Screening crystals that contain aluminium for a wanted formation energy

This search goes through 11 crystals that contain aluminium to find one with a formation energy of -0.564 eV/atom, within 0.060 eV/atom. The formation energy is calculated for one candidate at a time, using LDA in Quantum ESPRESSO.

For each candidate, the mean nearest-neighbour distance is already known from earlier calculations:

```
candidate     structure  mean nearest-neighbour distance (Å)
Al3SbN4           P-43m                               1.9566
Ti4Al2CN          P-3m1                               2.2456
AlCuGe     half-Heusler                               2.4975
ScAlN2            P-6m2                               2.0123
TiAl2              Cmcm                               2.6949
Al4SbAs2P           R3m                               2.4341
LaAlO3           I4/mcm                               2.0085
ScAlCO             R-3m                               1.9715
AlRu2Mo         Heusler                               2.6057
Al6CoPt           P-6m2                               2.4222
Al4InBN6           P3m1                               1.8164
```

The choice is guided by a trend seen in earlier results for crystals that contain aluminium: the ones with a larger mean nearest-neighbour distance mostly have a higher formation energy.

Our first calculation is for ScAlCO. The result is -1.910 eV/atom.

Since that falls short, we go for a larger mean nearest-neighbour distance. Al6CoPt, with a mean nearest-neighbour distance of 2.4222 Å, gives -0.465 eV/atom.

That is too high, so we pick a crystal with a smaller mean nearest-neighbour distance next: Ti4Al2CN, whose mean nearest-neighbour distance is 2.2456 Å. It gives -1.101 eV/atom.

We stopped here without a match. Going by the results so far and the rule we searched with, the crystal we want should have a mean nearest-neighbour distance between 2.2456 Å and 2.4222 Å, but none of the untried candidates falls in that range. The closest we got was Al6CoPt, at -0.465 eV/atom.